The question addressed here is which of 14 crystals that contain nickel reaches a Debye temperature of 409.22 K, with a tolerance of 9.00 K. It is answered by calculating the Debye temperature with PET-OMat-S in UPET, candidate by candidate.

Previous calculations give the following values of the volume per atom for the candidates.

```
candidate          structure  volume per atom (Å³)
NiCu3Pt                 P3m1                  13.7
FeNi2Pt3                P2/m                  13.2
ZrNiGe          half-Heusler                  16.9
Ni4Pd3Si                  Pm                  12.6
Fe3Co3Ni2               Pmmm                  11.2
CoNi2Cu                I-4m2                  11.0
Fe2Co3Ni2Pt             Pmmm                  11.7
ZrMnNi2                 Amm2                  14.7
NiAs2O6                P-31m                  10.2
FeNi2Pt                 R-3m                  12.5
MnFe2Co3Ni2             Pmmm                  11.1
NiPd2Pt2                  Cm                  14.6
In6NiCu2Ag3Au3            R3                  20.0
NiCuIrRu                Pmm2                  12.9
```

Previous results for crystals that contain nickel suggest that the Debye temperature is mostly lower when the volume per atom is larger, and the candidates are chosen accordingly. The first candidate is Ni4Pd3Si, whose Debye temperature comes out as 296.59 K. With the value too low, CoNi2Cu is chosen next for its smaller volume per atom of 11.0 Å³. The calculation returns 437.35 K. A linear estimate from the two most recent results places the target near a volume per atom of 11.3 Å³. The closest remaining candidate is Fe3Co3Ni2 (11.2 Å³), which yields 411.91 K. This lies within the tolerance around the target of 409.22 K, so this crystal is the one sought. The search required three runs.